To find a crystal with a lattice parameter b of 11.336 Å, within 0.100 Å, candidates from a set of 15 crystals of space group Ccce are calculated one by one. The calculations use r2SCAN in VASP.

The following table shows the mean atomic mass of all candidates, known in advance.

```
candidate  mean atomic mass (u)
PtSb4                       136
PtSn4                       134
PtPb4                       205
PtGe4                        97
NiSn4                       107
AuSn4                       134
PtSi4                        61
Ag4Au                       126
IrSn4                       133
AuSi4                        62
Mg4Pd                        41
Al4Pt                        61
AuSb4                       137
Ag4Bi                       128
PdSn4                       116
```

Within crystals of space group Ccce, previous results show a link between the two properties: a higher mean atomic mass mostly means a larger lattice parameter b. The next candidate is chosen with this in mind.

The search starts with Ag4Bi, whose lattice parameter b turns out to be 15.258 Å.

To bring the result down, the search picks a crystal with a lower mean atomic mass: Mg4Pd (41 u). It gives 11.359 Å.

The search stops here, since this crystal is the one that was looked for.